This part looks for a crystal among 10 crystals of space group Fmmm whose density of states near the Fermi level is 0.59 states/eV per atom, with a tolerance of 0.02 states/eV per atom. Candidates are calculated one after the other with PBE, using the unnamed code. For each candidate, the volume per atom has been calculated before, and the values are given in the table below.

```
candidate  volume per atom (Å³)
W5Mo2                      16.0
Ta2W3                      16.8
Fe5Co2                     11.5
GeSn                       24.1
Rb2Bi3                     44.6
Ti2W3                      16.2
TaW2                       16.7
Ta2Mo3                     16.7
Nb2W3                      16.8
Fe3Ni2                     11.4
```

Earlier results for crystals of space group Fmmm show that those with a larger volume per atom mostly have a lower value of the density of states near the Fermi level. This was used to guide the choice of candidates.

The first candidate is Fe5Co2, and its density of states near the Fermi level comes out as 0.83 states/eV per atom.

Since the result is above the target, a crystal with a larger volume per atom is chosen next. This is Ta2W3, whose volume per atom is 16.8 Å³, and it gives 0.58 states/eV per atom.

Since this lies within the tolerance, this crystal is the one being searched for.